Control of shortest interatomic distance in Ce (fcc) by pressure

For Ce (fcc), the pressure is sought at which the shortest interatomic distance equals 3.249 Å to within 0.006 Å. Each run uses r2SCAN in the unnamed code. Calculations are available only at -2, -1, 0, 0.3, 0.7, 1.5, 3, 5, 7.5 and 10 GPa.

A first calculation at 0 GPa gives 3.298 Å. It is known that pressure usually brings the atoms closer together. With the value so far too high, the search moves to 0.3 GPa, which yields 3.291 Å. The last two runs, joined by a straight line, point to about 2.10 GPa. At 1.5 GPa, the nearest available setting, the result is 3.263 Å. The last step went in the right direction but not far enough, so the next run is at 3 GPa. It gives 3.234 Å. The search ends without a match. Settings 1.5 GPa and 3 GPa are neighbours and bracket 3.249 Å, yet both results fall outside the tolerance. The nearest result is 3.263 Å, from 1.5 GPa, and a straight line between the two gives the target at roughly 2.22 GPa.